Search over strain along [1-100] under uniaxial stress for a wanted density of Zn4Hg4Te5S3 (P3m1)

Which strain along [1-100] under uniaxial stress gives Zn4Hg4Te5S3 (P3m1) a density of 6.65 g/cm³ within 0.01 g/cm³? Runs with PBEsol in VASP 6.6.1 answer this. The available settings are limited to 0, +1.2, +2.4 and +3.6 %.

At 0 %: 6.73 g/cm³.

Current value: too high. Because stretching a crystal usually lowers its density, the search moves to +2.4 % and obtains 6.68 g/cm³.

A straight line through the last two results points to about +3.8 %. The nearest setting, +3.6 %, gives 6.65 g/cm³.

That matches 6.65 g/cm³ within tolerance, and the search stops here, after three runs.